For Rh (fcc), I searched for the pressure that sets its change in volume per atom to −5.1 %, within 0.2 %, using PBEsol in Quantum ESPRESSO 7.5. I could only run the calculations at 5, 10, 15 and 20 GPa, so the answer has to come from those settings.

At 10 GPa, the result is −3.1 %. That is too high, and one run does not tell me which way to go, so I tried 15 GPa next. It gives −4.4 %.

A straight line through the last two runs reaches the target at about 17.7 GPa. The nearest setting available is 20 GPa, and it gives −5.6 %. So the target of −5.1 % cannot be hit with the settings on offer. It lies between the results for the neighbours 15 GPa and 20 GPa, neither within the tolerance. The best of the two is 20 GPa, with −5.6 %. If the value changed in a straight line between them, it would reach the target at about 17.9 GPa.

Here is the full record of those runs, in the order they were made.

```json
[
  {"pressure (GPa)": 10, "change in volume (%)": -3.1},
  {"pressure (GPa)": 15, "change in volume (%)": -4.4},
  {"pressure (GPa)": 20, "change in volume (%)": -5.6}
]
```